At which share of Ge replaced by C does the lattice parameter a of Ge5Sn3 (P-43m) reach 5.704 Å, within 0.070 Å? We answer this with r2SCAN calculations in VASP. We can run the calculations only at 0, 20, 60, 80 and 100 %.

At 100 %, the first calculation yields 4.700 Å. We begin at the edge of the range and get a value that is too low. This leaves one direction open, so we continue with 80 % and obtain 4.932 Å. A straight line through the last two points meets the target at roughly 13 %. At 20 %, the nearest setting, we get 5.750 Å. This meets the target of 5.704 Å: 20 % gives 5.750 Å, after three runs in all.